**Matching a target formation energy among crystals of four elements**

Among 12 crystals of four elements, one with a formation energy of −0.684 eV/atom, within 0.070 eV/atom, was sought. Candidates were calculated one after another with PBEsol, using VASP.

Values of mean nearest-neighbour distance from earlier calculations were available for all candidates and are given below.

```
candidate          mean nearest-neighbour distance (Å)
Sr2VInO6 (Fm-3m)                                  2.08
Al2Ga2AsP3 (Amm2)                                 2.37
Nb4CrC2N3 (P-6m2)                                 2.17
GaCu2BiSe4 (I-4)                                  2.46
SiGeCO6 (P2)                                      1.50
NaAgH2O2 (Pm)                                     1.44
Al3GaSb3As (Amm2)                                 2.57
TaMoCN (Pmm2)                                     2.18
HfTaAlC (P-6m2)                                   2.38
ZrHfTi6Si8 (Cmmm)                                 2.62
Na4CrSO8 (Amm2)                                   1.78
SiSn2PbO8 (Cmmm)                                  1.93
```

The search was guided by a trend seen earlier for crystals of four elements: where the mean nearest-neighbour distance was larger, the formation energy was mostly higher as well.

1. Na4CrSO8 was calculated first. Its formation energy was −1.943 eV/atom.
2. Too low. The search moved to a larger mean nearest-neighbour distance and chose GaCu2BiSe4, at 2.46 Å, which gave −0.274 eV/atom.
3. A linear estimate from the last two results placed the target near a mean nearest-neighbour distance of 2.29 Å. The closest candidate left was Al2Ga2AsP3, with 2.37 Å, which gave −0.450 eV/atom.
4. Drawing a straight line through the previous two results pointed to a mean nearest-neighbour distance of about 2.25 Å. Among those left, TaMoCN (2.18 Å) was closest. Its result was −0.698 eV/atom.

The search ended here, since this was the crystal that had been sought.